Looking among crystals that contain yttrium for a set mean nearest-neighbour distance

The search covers 9 crystals that contain yttrium, looking for a mean nearest-neighbour distance of 2.3048 Å give or take 0.0300 Å. Each candidate is calculated in turn, with r2SCAN in VASP. Each candidate's mean atomic mass is known beforehand. The values are as follows.

```
candidate           mean atomic mass (u)
YSb (zinc blende)                 105.33
La2YSc3O9 (P3m1)                   43.04
Y2MgAu2Sn (P3m1)                  119.13
Y2ScGaN4 (Cm)                      43.56
LaY3Zr4O14 (R-3m)                  45.20
LaY2TaO7 (Cmcm)                    55.42
La2YAl3O9 (Cmmm)                   39.44
YSc4Al2N7 (Cm)                     30.05
Y4Pt4Ge3Sn (P-43m)                122.71
```

Earlier results for crystals that contain yttrium show that those with a higher mean atomic mass mostly have a larger mean nearest-neighbour distance. This guides the choice here, though the rule is drawn from crystals that contain yttrium only.

The search starts with YSb, whose mean nearest-neighbour distance comes out at 3.0051 Å. That is too high, so next comes a crystal with a lower mean atomic mass: La2YAl3O9, at 39.44 u. It gives 2.0216 Å. A straight line through the last two results puts the target at a mean atomic mass of about 58.41 u. Of those left, LaY2TaO7 comes nearest (55.42 u) and gives 2.0998 Å. The search has come to an end with no match for 2.3048 Å. Judging by the results and the rule behind the search, the mean atomic mass ought to be between 55.42 u and 105.33 u. None of the untried candidates sits in that band. Of those tried, LaY2TaO7 was nearest, with 2.0998 Å.